Determination of the biaxial strain in the (001) plane that yields a prescribed effective hole mass in SnSiO4 (I4_1md)

For SnSiO4 (I4_1md), the biaxial strain in the (001) plane giving an effective hole mass of 1.43 mₑ within 0.01 mₑ is searched for, using PBEsol as implemented in VASP 6.6.1. The settings considered here are restricted to -2.4, -1.2, 0, +1.2 and +2.4 %.

The search is begun at 0 %, where 1.37 mₑ is found. This value is too low, and a single run does not show in which direction to proceed, so a second run is made at +1.2 %. It gives 1.43 mₑ. This lies within the tolerance, and the search was concluded after two runs.